A search among crystals of space group C2 for a chosen transverse speed of sound

Calculations in SevenNet with SevenNet-0 give the transverse speed of sound of one candidate at a time. The search covers 14 crystals of space group C2. The target is 1.74 km/s, within 0.06 km/s.

Each candidate comes with a known mean atomic mass:

```json
[
  {"candidate": "LaYSi2O7", "mean atomic mass (u)": 36.00},
  {"candidate": "TiGe2O6", "mean atomic mass (u)": 32.12},
  {"candidate": "Li2Ga2TeSe3", "mean atomic mass (u)": 64.73},
  {"candidate": "LiTaNbAgO6", "mean atomic mass (u)": 48.47},
  {"candidate": "Ge2Se3S", "mean atomic mass (u)": 69.04},
  {"candidate": "Zr6Hf4VAlN12", "mean atomic mass (u)": 62.80},
  {"candidate": "CoRu4Mo3", "mean atomic mass (u)": 93.88},
  {"candidate": "Hf3Si3N8", "mean atomic mass (u)": 52.27},
  {"candidate": "Co4Rh3Ru5", "mean atomic mass (u)": 87.48},
  {"candidate": "Si5SnC6", "mean atomic mass (u)": 27.60},
  {"candidate": "Si4GeSnO12", "mean atomic mass (u)": 27.54},
  {"candidate": "Y2TaNbO8", "mean atomic mass (u)": 48.30},
  {"candidate": "AlGa3Cd2S8", "mean atomic mass (u)": 51.25},
  {"candidate": "Al2BBiO6", "mean atomic mass (u)": 36.97}
]
```

Among crystals of space group C2, a higher mean atomic mass mostly goes with a lower transverse speed of sound. Earlier results show this. We use it to pick the next candidate.

First up: Si4GeSnO12, with a transverse speed of sound of 3.02 km/s. That is too high. So a crystal with a higher mean atomic mass comes next: Hf3Si3N8, whose mean atomic mass is 52.27 u. It gives 3.08 km/s. For Hf3Si3N8, the value went the wrong way. So mean atomic mass alone does not decide the result. We continue. Since the value is too high, the next candidate is Ge2Se3S, with a higher mean atomic mass of 69.04 u. Its result is 1.44 km/s. The linear estimate is a mean atomic mass of about 65.97 u. Nearest among the rest is Li2Ga2TeSe3, with 64.73 u. Its result is 1.68 km/s. It meets the tolerance. This crystal is the answer, found after four runs.